Which of 10 films with (100) faces has a band gap of 3.6 eV, within 0.1 eV? We calculate the band gap with HSE06 in the unnamed plane-wave code, one candidate at a time. For each candidate we already have the mean nearest-neighbour distance from previous calculations:

```
candidate          crystal structure    film  mean nearest-neighbour distance (Å)
Ba2ZrO4(100)                  I4/mmm  10.4 Å                               2.2290
Zn3Hg2Se5(100)                  Imm2   6.2 Å                               2.4653
TeO2(100)                   P4_12_12  12.1 Å                               1.8548
Mg2AlAgS4(100)                 I-42m   5.7 Å                               2.2787
BiVO4(100)                  I4_1/amd  11.0 Å                               1.7938
Sr2ZnCu2S2O2(100)             I4/mmm   6.0 Å                               2.2447
ScZrTaO6(100)                 P4_2nm   4.8 Å                               1.9095
MgZn2Hg2Te5(100)               I-4m2   8.9 Å                               2.6858
SrO2(100)                       Cmcm  10.3 Å                               1.8027
ZnHgSe2(100)                  Pna2_1  14.3 Å                               2.4818
```

For films with (100) faces, a larger mean nearest-neighbour distance has mostly gone together with a smaller band gap in earlier results, and this helps us decide which candidate to try. The search starts with Zn3Hg2Se5(100), which gives 2.2 eV. That is too low. Moving to a smaller mean nearest-neighbour distance, we take Ba2ZrO4(100), whose mean nearest-neighbour distance is 2.2290 Å. Its result is 3.6 eV. With a result this close to 3.6 eV, this crystal is the answer, found after two runs.